To identify, among 10 films with (11-20) faces, a crystal with an electron affinity of 3.63 eV to within 0.03 eV, HSE06+D3(BJ) calculations in VASP are carried out for one candidate after another. Before these calculations, the structures were relaxed using PBEsol. Earlier calculations give the band gap of each candidate, as listed in the table below.

```
candidate          crystal structure                    film  band gap (eV)
AlGaSbP(11-20)                  P3m1                   8.2 Å            1.8
CdZnS2(11-20)                   P3m1                   5.9 Å            3.4
Al4C3(11-20)                    R-3m                   5.0 Å            0.9
MgO(11-20)                  wurtzite                   6.6 Å            4.6
Al2PN(11-20)                     R3m                   5.2 Å            1.7
Cd2HgSeS2(11-20)                P3m1                   4.2 Å            2.6
In2B2SbP3(11-20)                   –  7 Å, Sb at the surface            1.0
GaInSbP(11-20)                  P3m1                   8.4 Å            1.7
AlGa2InSb4(11-20)               P3m1                   4.4 Å            2.0
CdHgTeSe(11-20)                  R3m                   6.7 Å            1.7
```

Which candidate to try is decided with reference to films with (11-20) faces, for which earlier work shows that a larger band gap is mostly accompanied by a smaller electron affinity.

For Al2PN(11-20), the first crystal calculated, the electron affinity is 4.08 eV. As the result exceeds the target, the next candidate should have a larger band gap. Cd2HgSeS2(11-20), with 2.6 eV, yields 3.63 eV. This is the crystal that was sought, and the search ends after two runs.